# Which biaxial strain in its plane gives Bi3SbTe6 (single layer) the wanted band gap

To find the biaxial strain in its plane that gives Bi3SbTe6 (single layer) a band gap of 1.17 eV within 0.02 eV, I ran HSE06 calculations in VASP. The crystal structures had been relaxed with PBEsol before these calculations. We can only run the calculations at -3, -1.5, 0, +1.5 and +3 %.

The first setting is 0 %. The result is 1.31 eV. Since the result is too high and a single run shows no direction, I ran -3 % next. It gives 1.44 eV. From a straight line through the last two points, the target falls at about +3.2 %. At +3 %, the nearest setting, the result is 1.01 eV. The target lies between the results at 0 % and +3 %, so the next run is at +1.5 %, between them. It gives 1.16 eV. That is within the tolerance of the target, so the search ends here. An interpolation between the runs places exactly 1.17 eV at about +1.40 %.